Calculations with PBE in VASP show at which biaxial strain in the (010) plane the minimum direct gap of Zr3HfO8 (Pmm2) comes to 4.13 eV, within 0.01 eV. The available settings are 0, +1, +2 and +3 %. No others can be used.

At 0 %, the first run yields 4.21 eV. The search started from an extreme setting. That run gave a value that was too high. All remaining settings therefore lie on one side. The next choice was +2 %, which gave 4.15 eV. The last two runs suggest, on a straight line, about +2.7 %. So the next run is at +3 %, the nearest setting. It gives 4.13 eV. The value falls within the tolerance. The search took three runs in all.